Calculations with CHGNet 0.3.0 in the chgnet package are used to determine the thickness of a film with (001) faces at which the surface energy of Ni (fcc) equals 1.965 J/m², within a tolerance of 0.004 J/m². Each run must use one of the following settings: 3.5, 5.2, 6.9 and 8.7 Å.

The run at 8.7 Å serves as a starting point and gives 1.956 J/m².

An extreme setting was tried first. Its result falls short of the target, which leaves settings on one side only. Next: 6.9 Å, with 1.967 J/m². The result falls within the tolerance, and the search stops after two runs.